Looking for the pressure that gives VNCl (Cmmm) the wanted lattice parameter c

At which pressure does the lattice parameter c of VNCl (Cmmm) come to 2.9663 Å, give or take 0.0020 Å? We answer this with PBE runs in the unnamed plane-wave code. The available settings are limited to 0, 2, 4 and 6 GPa, and the answer must be sought among these.

The first run, at 0 GPa, gives 2.9925 Å. 2 GPa is the next setting to try, since the current value is too high and pressure usually shortens the lattice parameters. It comes out at 2.9794 Å. Going by a linear estimate, about 4.0 GPa. The nearest setting is 4 GPa, giving 2.9670 Å. This falls within the tolerance of the target, and the search ends after three runs.